Finding the pressure at which MgCl2 (R-3m) reaches a target density

We want to know at which pressure the density of MgCl2 (R-3m) comes to 2.55 g/cm³, allowing 0.01 g/cm³ either way. MACE-MPA-0+D3(BJ) calculations in MACE 0.3.16 will tell us. The settings you can choose from are 0, 1, 2 and 4 GPa, and nothing in between can be run.

The calculation at 0 GPa comes out at 2.41 g/cm³. So far the value is too low. Since pressure raises the density, the next run uses 1 GPa, which gives 2.49 g/cm³. A straight line through the last two runs reaches the target at about 1.7 GPa. The nearest available setting is 2 GPa, which gives 2.55 g/cm³. The result is within the tolerance, and the search is finished after three runs.

All runs so far are summarised below, listed in the order in which they were made.

| pressure (GPa) | density (g/cm³) |
|---|---|
| 0 | 2.41 |
| 1 | 2.49 |
| 2 | 2.55 |